Among 15 crystals that contain hafnium, a crystal is sought whose Young's modulus equals 65.5 GPa to within 1.0 GPa. Candidates are calculated one after the other with rVV10 in the unnamed plane-wave code.

For each candidate, the mean nearest-neighbour distance has been obtained in earlier calculations. These values are as follows.

```json
[
  {"candidate": "HfIn2Se3", "structure": "P2_1/m", "mean nearest-neighbour distance (Å)": 2.81},
  {"candidate": "Hf3TaSe6S2", "structure": "P2/m", "mean nearest-neighbour distance (Å)": 2.62},
  {"candidate": "HfSnSe2S2", "structure": "P3m1", "mean nearest-neighbour distance (Å)": 2.65},
  {"candidate": "ZrHfTi2S8", "structure": "P-1", "mean nearest-neighbour distance (Å)": 2.48},
  {"candidate": "Hf3MoS8", "structure": "P-3m1", "mean nearest-neighbour distance (Å)": 2.54},
  {"candidate": "HfPdS4", "structure": "P2/m", "mean nearest-neighbour distance (Å)": 2.48},
  {"candidate": "Hf3Te5Se", "structure": "R3", "mean nearest-neighbour distance (Å)": 2.82},
  {"candidate": "CaHfBr6", "structure": "Pmma", "mean nearest-neighbour distance (Å)": 2.84},
  {"candidate": "HfPdTe4", "structure": "P2/m", "mean nearest-neighbour distance (Å)": 2.83},
  {"candidate": "HfZnGe2O5", "structure": "P3m1", "mean nearest-neighbour distance (Å)": 2.05},
  {"candidate": "Hf2Te3Se", "structure": "P3m1", "mean nearest-neighbour distance (Å)": 2.87},
  {"candidate": "Hf3TiTe8", "structure": "R-3m", "mean nearest-neighbour distance (Å)": 2.87},
  {"candidate": "HfPtSe4", "structure": "P2/m", "mean nearest-neighbour distance (Å)": 2.62},
  {"candidate": "HfPtS4", "structure": "P2/m", "mean nearest-neighbour distance (Å)": 2.48},
  {"candidate": "Hf2TeSe2S", "structure": "P3m1", "mean nearest-neighbour distance (Å)": 2.69}
]
```

Earlier results for crystals that contain hafnium show that those with a larger mean nearest-neighbour distance mostly have a lower Young's modulus. This guides the choice of candidates. The first candidate is HfPtSe4, whose Young's modulus comes out as 49.9 GPa. Since the value is too low, a candidate with a smaller mean nearest-neighbour distance follows, namely ZrHfTi2S8 with 2.48 Å. The calculation gives 64.8 GPa. This identifies the crystal sought, after two runs.